The question was at which pressure the volume per atom of Sr2NiIrO6 (I4/m) would be 11.579 Å³, with a tolerance of 0.040 Å³. It was answered by runs with PBE in VASP 6.6.1. The available settings were limited to 0, 4, 8 and 12 GPa, and no runs were made at other values.

Starting at 4 GPa, the calculation returned 12.115 Å³. The result up to this point was too high. Because pressure lowers the volume per atom, the setting was changed to 12 GPa. This gave 11.565 Å³. This met the tolerance, and the search stopped after two runs.